The target is a density of states near the Fermi level of 0.370 states/eV per atom for IrSn (NiAs type), within 0.004 states/eV per atom, and the setting to be found is the biaxial strain in the (0001) plane. All runs use PBEsol in the unnamed plane-wave code. Runs are possible at -1.6, -0.8, 0, +0.8 and +1.6 % and at no other setting.

A first run at -0.8 % gives 0.377 states/eV per atom. The result is too high. To see which way to move, a second run is made at 0 %, giving 0.391 states/eV per atom.

That step was in the wrong direction. We turn around and run at -1.6 %, which gives 0.368 states/eV per atom. That is within the accepted range of the target, so the search finishes here. Interpolation between the runs puts the exact value of 0.370 states/eV per atom at about -1.422 %.